## ZnSiN2 (P-6m2): density as controlled by pressure

Using LDA in CP2K, the pressure was adjusted from run to run to bring the density of ZnSiN2 (P-6m2) to 4.43 g/cm³, within 0.01 g/cm³. The available settings are limited to 0, 1.5, 3 and 6 GPa.

Run 1 is at 3 GPa and gives 4.59 g/cm³.

The current value is too high, and pressure raises the density. The search therefore continued with 0 GPa, which produced 4.42 g/cm³. As this is close enough to the target of 4.43 g/cm³, no further runs were needed.